For InSe (R3m), the question is which share of In replaced by Al gives a mean nearest-neighbour distance of 2.4382 Å within 0.0050 Å. It is answered with r2SCAN+D3(BJ) calculations, run in VASP 6.6.1. Only the settings 0, 25, 50, 75 and 100 % are available for runs.

Starting at 50 %, the calculation gives 2.4665 Å. The value is too high, but one run alone does not show the direction. A run at 100 % follows and gives 2.4415 Å. The result lies within the tolerance, and the search stops here.